### Identifying, among crystals that contain tin, a crystal of given volume per atom

The task is to find which of 12 crystals that contain tin has a volume per atom of 23.6 Å³, within 0.5 Å³. The volume per atom is calculated for one candidate at a time with PBE in VASP 6.6.1. The following table lists the mean atomic mass, already known, for each candidate.

| candidate | structure | mean atomic mass (u) |
|---|---|---|
| Ba3Co4Sn4 | I-43m | 102 |
| Si5SnC6 | P31m | 28 |
| HfSnS4 | R-3m | 71 |
| TmMn6Sn6 | P6/mmm | 93 |
| ErCo6Ge2Sn4 | P6/mmm | 88 |
| Si3SnC2 | I-4m2 | 38 |
| Ho3Fe6Sn5 | Immm | 102 |
| SnO2 | P6_3/mmc | 50 |
| SiSnC2 | P6_3mc | 43 |
| Mg2SiSnN4 | Pc | 31 |
| In3CuAg2Sn2 | Pm | 108 |
| MnGaNi2Sn | Pnma | 72 |

Earlier results show that for crystals that contain tin the volume per atom is mostly larger when the mean atomic mass is higher. The choice of candidates follows this trend.

Starting with MnGaNi2Sn, the calculated volume per atom is 14.9 Å³. As the result lies below the target, In3CuAg2Sn2 is chosen next for its higher mean atomic mass of 108 u. It yields 23.5 Å³. With this result the target of 23.6 Å³ is met within the tolerance, and the search among the crystals ends here.